The aim is to find, among 14 films that contain silver, one whose ionisation energy is 5.17 eV within 0.09 eV. Candidates are done one at a time, with PBE in VASP 6.6.1. The crystal structures used here were relaxed beforehand with PBEsol. Earlier calculations provide the band gap of every candidate. The table shows them.

```
candidate,crystal structure,film,band gap (eV)
Ag2O(111),–,"11 Å, O at the surface",0.41
LiAgSe(100),P2_1,12.3 Å,1.35
CuAgSnSe3(010),Cm,6.2 Å,0.16
AgBr(11-20),wurtzite,8.7 Å,1.71
NaAgBrCl(11-20),R3m,8.1 Å,2.40
Ag8SeO3(111),–,"11 Å, Se at the surface",0.67
AgBiS2(11-20),R-3m,8.0 Å,0.83
InAgS2(110),I-42d,8.2 Å,1.27
NaAgO(110),half-Heusler,5.9 Å,0.41
Na3Ag2Cl5(001),–,"14 Å, Ag at the surface",1.75
Ag8SO3(111),–,"11 Å, S at the surface",0.65
GaAgTe2(110),I-42d,8.9 Å,1.24
AgCl(10-10),wurtzite,7.3 Å,1.49
KAgTe(100),P4/nmm,14.2 Å,0.89
```

The candidates are films that contain silver. In earlier results for such crystals, a larger band gap mostly went with a higher ionisation energy. This rule guides the search.

The first candidate is AgBr(11-20). Its ionisation energy comes out at 6.04 eV. That is too high. The next candidate has a smaller band gap. It is KAgTe(100), at 0.89 eV, and it gives 3.51 eV. By a straight line through the last two results, the target lies near a band gap of 1.43 eV. AgCl(10-10) comes closest among the rest (1.49 eV) and gives 6.14 eV. A straight line through the last two results reaches the target at a band gap near 1.27 eV. The closest candidate still left is InAgS2(110) (1.27 eV), which gives 5.81 eV. This is above the target. A candidate with a smaller band gap is needed, and GaAgTe2(110) (1.24 eV) is chosen. It gives 5.12 eV. This crystal matches the target. The search ends after five runs.